This section describes how I searched for the strain along a shortest lattice vector under uniaxial stress at which the band gap of Sc2Te3 (single layer) equals 1.336 eV within 0.002 eV, with calculations at the HSE06 level in VASP. I took the geometries from a prior relaxation with PBE. Only -2, -1, 0, +1 and +2 % can be used as settings.

Starting at 0 %, I obtain 1.327 eV. The first result lies below the target. To find out which way to go, I made a second run at +2 % and obtained 1.335 eV. The value is within the tolerance, so the search was complete after two runs.